# A target Debye temperature among crystals of space group P6_3/mmc

Suppose we want a crystal with a Debye temperature of 345 K, give or take 10 K, among 10 crystals of space group P6_3/mmc. We calculate the Debye temperature of the candidates one by one with SevenNet-l3i5, using SevenNet 0.13.0. We begin with what earlier calculations tell us: the mean nearest-neighbour distance of every candidate, shown in the table below.

```
candidate  mean nearest-neighbour distance (Å)
LaRu3SiGe                               2.6203
TiAg3                                   2.8691
AlInS3                                  2.4449
NaCuAs                                  2.6425
BaTiTe3                                 2.9722
Ta2Al3Pt                                2.6206
LiNi2Si                                 2.3510
Mg4Ga2O7                                1.9768
ScZn2InO5                               2.0227
GaInO3                                  2.0156
```

Our choice was guided by earlier results for crystals of space group P6_3/mmc, which show that those with a larger mean nearest-neighbour distance mostly have a lower Debye temperature.

First we calculate LiNi2Si, which gives 464 K. That is too high. The next candidate should have a larger mean nearest-neighbour distance, so we choose NaCuAs, with 2.6425 Å, and obtain 244 K. Drawing a straight line through the last two results, we expect the target near a mean nearest-neighbour distance of 2.5087 Å. The closest remaining candidate is AlInS3 (2.4449 Å), which yields 331 K. In all, three runs were made. Read together with the rule behind the search, their results put the mean nearest-neighbour distance of the wanted crystal between 2.3510 Å and 2.4449 Å. No remaining candidate has a mean nearest-neighbour distance in that range, so the search ends without a result. The closest was AlInS3, at 331 K.